### Worked example: tuning the width of the top valence band of InP (zinc blende) through the pressure

For InP (zinc blende), we look for the pressure at which the width of the top valence band comes to 3.2 eV, allowing a deviation of 0.1 eV. Each run uses r2SCAN in the unnamed code. Calculations are available only at the following settings: 0, 2.1, 4.5, 15 and 22.5 GPa.

A first calculation at 0 GPa returns 2.9 eV. Our first choice was an extreme setting, and it produced a value that is too low. Only one side of the range is left to search. Running 2.1 GPa gives 3.0 eV. A straight line through the last two runs reaches the target at about 6.3 GPa. The nearest available setting is 4.5 GPa, which gives 3.2 eV. We have reached the target of 3.2 eV within the tolerance, so we stop.